Out of 12 crystals that contain aluminium, which has an elastic constant C11 of 185.3 GPa, within 10.0 GPa? I computed candidates one after another with PBEsol in VASP. Each candidate's formation energy, from earlier calculations:

\begin{tabular}{lr}
\hline
candidate & formation energy (eV/atom) \\
\hline
AlRh (NiAs type) & -0.7298 \\
Al3Ga2As3P2 (R3m) & -0.4242 \\
Al4As3P (P-43m) & -0.4653 \\
Sc2AlN3 (I4/mmm) & -1.7442 \\
Mg2AlAgTe4 (I-42m) & -0.5526 \\
BaAlSi (P-6m2) & -0.4164 \\
ZnAl2O4 (spinel) & -2.7373 \\
Al3GaSb2As2 (P-4m2) & -0.2438 \\
Al4Bi2SbAs (P-42m) & -0.0493 \\
Mg2AlCuSe4 (I-42m) & -0.8945 \\
Ti3AlN4 (Pm-3m) & -1.7005 \\
Al3GaAg4O8 (R-3m) & -1.8735 \\
\hline
\end{tabular}

Earlier results for crystals that contain aluminium show that a higher formation energy mostly goes with a lower elastic constant C11, which guides the choice here.

I started with Mg2AlAgTe4. Its elastic constant C11 comes out as 53.8 GPa.

Too low. A lower formation energy should help, so the next candidate is Mg2AlCuSe4, with a formation energy of -0.8945 eV/atom. It gives 73.1 GPa.

Fell short. Next, Ti3AlN4, whose formation energy is lower at -1.7005 eV/atom, gives 547.4 GPa.

The search stops here with no candidate found. Both the data so far and the guiding rule point to a formation energy between -1.7005 eV/atom and -0.8945 eV/atom. No untried crystal has one in that range. The closest after three runs was the value for Mg2AlCuSe4, 73.1 GPa.